The task is to find, among 10 films with (001) faces that contain tellurium, a crystal whose surface energy is 0.26 J/m² within 0.02 J/m². I run PBE in VASP for one candidate after another.

For each candidate, the mean nearest-neighbour distance is known from earlier work, and I collect the values in the following table.

```
candidate,crystal structure,film,mean nearest-neighbour distance (Å)
Ga2In3Te3Se2(001),C2/m,13.5 Å,2.758
SnTe(001),rock salt,12.8 Å,2.986
PdSbTe(001),P2_13,10.0 Å,2.685
KNaTe(001),Pnma,14.1 Å,3.211
TeO2(001),P2_12_12_1,13.2 Å,1.889
PbTe(001),rock salt,9.8 Å,3.190
Ti3Te4(001),C2/m,12.4 Å,2.675
VCr2Te4(001),C2/m,6.1 Å,2.561
LaTe(001),rock salt,13.0 Å,3.209
Ag2Te(001),P2_1/c,7.7 Å,2.755
```

To pick candidates, I rely on what earlier results show for films with (001) faces that contain tellurium: those with a larger mean nearest-neighbour distance mostly have a lower surface energy.

1. I begin the search with TeO2(001) and obtain 0.44 J/m².
2. The result is above the target. I therefore choose Ti3Te4(001), with a larger mean nearest-neighbour distance of 2.675 Å, and get 0.83 J/m².
3. This does not follow the rule of thumb: the result for Ti3Te4(001) is further from the target. So mean nearest-neighbour distance is not everything, and the search goes on. I need a lower value, so I go to a crystal with a larger mean nearest-neighbour distance. For KNaTe(001), with 3.211 Å, I get 0.27 J/m².

That fits 0.26 J/m² within the tolerance, and the search ends after three runs.